Searching films with (11-20) faces for a target surface energy

Among 10 films with (11-20) faces, we look for one whose surface energy equals 0.41 J/m² to within 0.05 J/m². The surface energy is calculated with PET-OMAD-S in UPET 0.3.1, one candidate after another. Before starting, we list the mean nearest-neighbour distance of each candidate, which is known from earlier calculations.

<table>
<tr><th>candidate</th><th>crystal structure</th><th>film</th><th>mean nearest-neighbour distance (Å)</th></tr>
<tr><td>NiAs(11-20)</td><td>NiAs type</td><td>7.2 Å</td><td>2.33</td></tr>
<tr><td>InSb(11-20)</td><td>wurtzite</td><td>9.4 Å</td><td>2.80</td></tr>
<tr><td>MgGeSb2(11-20)</td><td>P3m1</td><td>8.9 Å</td><td>2.64</td></tr>
<tr><td>Ga2PN(11-20)</td><td>P3m1</td><td>3.6 Å</td><td>1.94</td></tr>
<tr><td>Sn3Te2Se(11-20)</td><td>P-3m1</td><td>6.7 Å</td><td>2.95</td></tr>
<tr><td>TaMoCN(11-20)</td><td>P-6m2</td><td>9.0 Å</td><td>2.04</td></tr>
<tr><td>Cd4SeS3(11-20)</td><td>P3m1</td><td>10.6 Å</td><td>2.50</td></tr>
<tr><td>HfTiTaN3(11-20)</td><td>P3m1</td><td>7.7 Å</td><td>2.07</td></tr>
<tr><td>MgCN2(11-20)</td><td>P6_3/mmc</td><td>4.9 Å</td><td>1.44</td></tr>
<tr><td>InBi(11-20)</td><td>NiAs type</td><td>8.7 Å</td><td>3.11</td></tr>
</table>

Among films with (11-20) faces, a larger mean nearest-neighbour distance has mostly gone together with a lower surface energy in earlier results. We use this trend to decide which candidate to try next.

Beginning with MgCN2(11-20), we find a surface energy of 0.83 J/m². Since the result is too high, Ga2PN(11-20) comes next. Its mean nearest-neighbour distance of 1.94 Å is larger. The calculation gives 0.41 J/m². With this result inside the tolerance, we have found the crystal we were looking for.